The task is to find the biaxial strain in the (0001) plane at which GaAlP2 (P3m1) has a minimum direct gap of 1.46 eV, within 0.03 eV. For this, calculations are made with PBE in Quantum ESPRESSO. For this question, the settings at which runs can be carried out are -2, -1, 0, +1 and +2 %, and no others.

At -1 %, the first run gives 1.68 eV.

Since the value is too high and the right direction is not yet known, a second run is made at +1 %. This gives 1.39 eV.

The target is enclosed by the results at -1 % and +1 %. For this reason 0 %, between them, is tried next. It gives 1.54 eV.

The target of 1.46 eV lies between the results for the neighbouring settings 0 % and +1 %, but neither result is within the tolerance. No setting meets the target. The closest is +1 %, with 1.39 eV. A straight line between the two results reaches the target at about +0.5 %.